## Control of lattice parameter a in AlIr (CsCl type) by pressure

In this example, runs with MACE-MPA-0 in MACE 0.3.16 are made at different settings of pressure until the lattice parameter a of AlIr (CsCl type) lies within 0.001 Å of 3.002 Å. The setting can take only the values 0, 2, 4, 6 and 8 GPa, and each run uses one of these.

We begin at 4 GPa, which yields 2.995 Å. The value so far is too low. Since pressure usually shortens the lattice parameters, the next setting is 0 GPa, which gives 3.010 Å. A linear estimate gives about 2.1 GPa. The next run uses the nearest available setting, 2 GPa, and yields 3.002 Å. This meets the target of 3.002 Å within the tolerance. The search is complete.

The table below lists all runs described above, in the order in which they were made.

```
pressure (GPa)  a (Å)
4               2.995
0               3.010
2               3.002
```